Out of 11 crystals that contain lutetium we seek one whose mean nearest-neighbour distance is 1.688 Å to within 0.030 Å, computing the mean nearest-neighbour distance for one candidate at a time with PBE in the unnamed code. The mean atomic mass of each candidate is already known and is listed below.

```json
[
  {"candidate": "LuCuSeS", "structure": "I4_1md", "mean atomic mass (u)": 87},
  {"candidate": "LuTaO4", "structure": "P-4m2", "mean atomic mass (u)": 70},
  {"candidate": "Lu3Sc5S", "structure": "P-62m", "mean atomic mass (u)": 87},
  {"candidate": "LuPO4", "structure": "I4_1/amd", "mean atomic mass (u)": 45},
  {"candidate": "LaLuY2O6", "structure": "P3m1", "mean atomic mass (u)": 59},
  {"candidate": "Lu4Ti3O12", "structure": "R-3", "mean atomic mass (u)": 54},
  {"candidate": "LuTaO4", "structure": "P1", "mean atomic mass (u)": 70},
  {"candidate": "LaLuO3", "structure": "R-3c", "mean atomic mass (u)": 72},
  {"candidate": "LuTaO4", "structure": "P2/c", "mean atomic mass (u)": 70},
  {"candidate": "LuNbGe2O8", "structure": "I-4m2", "mean atomic mass (u)": 45},
  {"candidate": "LuB3O6", "structure": "C2", "mean atomic mass (u)": 30}
]
```

A guide for the search comes from earlier results for crystals that contain lutetium. Within this group, a higher mean atomic mass mostly goes with a larger mean nearest-neighbour distance. The first candidate is LuB3O6, with a mean nearest-neighbour distance of 1.460 Å. The result lies below the target, which points to a higher mean atomic mass. The next candidate is LuPO4, with 45 u, and it gives 1.678 Å. This value satisfies the tolerance, and the search among the crystals stops with this one.